## Finding the thickness of a film with (0001) faces at which Sc (hcp) attains a target surface energy

To find the thickness of a film with (0001) faces that gives Sc (hcp) a surface energy of 1.407 J/m² within 0.002 J/m², I ran a series of PBEsol calculations with GPAW. I could run the calculations only at the following settings: 5.1, 7.6, 10.2 and 12.7 Å.

A first run at 10.2 Å resulted in 1.401 J/m². Too low a value and no indication of direction led to a second run, at 7.6 Å, which yielded 1.385 J/m². The last step went the wrong way, so I moved to 12.7 Å, on the other side, which gave 1.406 J/m². With this value inside the tolerance, I ended the search, having made three runs.